We want the biaxial strain in the (110) plane at which EuPd2Ge2 (P4/nmm) has an in-plane stress of -1.35 GPa, to within 0.10 GPa, and we find it with PBE calculations in VASP. Results can be obtained for -1.5, -0.75, +0.75 and +1.5 % and nothing in between.

The search opens at +0.75 %, with a result of 0.79 GPa.

Physics gives a clear hint here, since more stretching needs more tensile stress. As the value so far is too high, the next step is -0.75 %, which yields -0.72 GPa.

A linear estimate from the last two runs points to about -1.38 %. The nearest setting we can use is -1.5 %, and it gives -1.31 GPa.

This is close enough to the target of -1.35 GPa, and the search stops.